Matching a target volume per atom within a set of crystals of space group R3m

11 crystals of space group R3m are candidates. Goal: volume per atom 35.912 Å³ within 0.600 Å³. The volume per atom of each is computed in turn with PBEsol in SIESTA.

For each candidate the mean atomic mass is known in advance:

```
candidate   mean atomic mass (u)
Al2GaIn2N5                 42.34
Ga2In2AsP3                 67.12
BaTiO3                     46.64
LuGaO3                     58.54
Al2BiAs                    84.47
BaSrTi2O6                  41.67
Nb2W2Mo3                  120.19
ZnHg2PbTe4                148.02
CdHg4S5                   107.51
Y2Ni3AsCl                  66.32
ScZnGaO4                   34.87
```

Guide for the choice: in earlier results on crystals of space group R3m, those with a higher mean atomic mass mostly had a larger volume per atom. The search begins with CdHg4S5, which gives 25.768 Å³. The value is too low. ZnHg2PbTe4, with a higher mean atomic mass of 148.02 u, comes next and gives 36.221 Å³. This crystal satisfies the search for 35.912 Å³. Total: two runs.